**Adjusting the share of Al replaced by In to set the density of AlN (wurtzite)**

This section asks which share of Al replaced by In gives AlN (wurtzite) a density of 3.296 g/cm³, within 0.200 g/cm³. Each run is a PBEsol calculation in VASP 6.6.1. The choice is restricted to the settings 0, 25, 50, 75 and 100 %, since runs are possible at these values only.

We start at 75 %, which gives 6.309 g/cm³. The result lies above the target. To learn which way to go, we add a run at 25 %, which gives 4.516 g/cm³.

We are heading in the right direction but are not there yet. A run at 0 %, further along, gives 3.253 g/cm³. This run meets the target. At 0 % we obtain 3.253 g/cm³, and the search ends after three runs.